Among 13 point defects in crystals that contain zirconium, we look for one with a maximum gap near the Fermi level of 3.2 eV, within 0.1 eV. The maximum gap near the Fermi level is calculated with PBEsol using Quantum ESPRESSO 7.5, for one candidate after another.

The following table shows the change in volume per atom of the candidates, as found in earlier calculations.

```
candidate   crystal structure                      defect  change in volume (%)
Li2ZrWO6                   R3  Mo-doped, cell of 40 atoms                  -0.1
Ba2ZrHfO6               Fm-3m  Sr-doped, cell of 40 atoms                  -0.5
Zr3HfO8                  Amm2  Ti-doped, cell of 24 atoms                  -1.7
BaZrO3       cubic perovskite  Pb-doped, cell of 35 atoms                  -0.1
BaZr2PbO6                Pmm2  Bi-doped, cell of 40 atoms                   0.5
ZrHf3O8                 I-42m  Cu-doped, cell of 24 atoms                  -0.4
Zr2TiPb3O9                 Pm                     11.1% P                   7.7
ZrTiO4                   Pnc2  Hf-doped, cell of 24 atoms                   0.0
Sr2ZrTiO6                I4/m  Cl-doped, cell of 30 atoms                   3.8
Ba2ZrTiO6                P4mm   N-doped, cell of 40 atoms                   0.2
ZrSiO4                 I4_1/a  Hf-doped, cell of 24 atoms                  -0.3
ZrSO                    P2_13                     12.5% N                   0.2
ZrO2                 I4_1/amd   Y-doped, cell of 30 atoms                   2.0
```

The choice is guided by earlier results for point defects in crystals that contain zirconium. In these, a larger change in volume per atom mostly comes with a smaller maximum gap near the Fermi level.

Our first choice is N-doped Ba2ZrTiO6, and its maximum gap near the Fermi level turns out to be 1.8 eV. Below the target: a smaller change in volume per atom is needed, and Ti-doped Zr3HfO8, at -1.7 %, gives 3.5 eV. Joining the last two results with a straight line points to a change in volume per atom near -1.4 %. The closest remaining candidate is Sr-doped Ba2ZrHfO6, at -0.5 %, which yields 3.4 eV. This is too high, so a crystal with a larger change in volume per atom comes next: Hf-doped ZrTiO4, with 0.0 %. It gives 3.2 eV. Since the result lies within the tolerance of the target, this is the crystal we were searching for.